The question here is which of 9 crystals that contain germanium has an elastic constant C13 of 31 GPa, within 1 GPa. We calculate the elastic constant C13 one candidate at a time with PBE in the unnamed plane-wave code. Earlier calculations give us the mean nearest-neighbour distance of every candidate, as listed here:

```
candidate  structure  mean nearest-neighbour distance (Å)
Ge3Sb4        P6_3/m                               2.7379
Si4GeSn         P3m1                               2.4246
Ge3Pb          P-4m2                               2.6016
GePb3C2        I-4m2                               2.4350
CaSiGe           R3m                               2.6941
Ge3N4         P6_3/m                               1.8538
Ge3Sn3As8         R3                               2.5456
GeSn2N4        I-42d                               1.9310
ZnGeP2         I-42d                               2.3651
```

For crystals that contain germanium, earlier results suggest that a larger mean nearest-neighbour distance mostly goes with a lower elastic constant C13. That tells us which candidate to try.

Our first choice is ZnGeP2, and we get 52 GPa. The result exceeds the target, so a larger mean nearest-neighbour distance is needed. CaSiGe has 2.6941 Å and gives 23 GPa. If we draw a straight line through the last two points, the target sits near a mean nearest-neighbour distance of 2.6033 Å. The nearest remaining candidate is Ge3Pb, at 2.6016 Å, which gives 32 GPa. That matches the target of 31 GPa, and we can stop after three runs.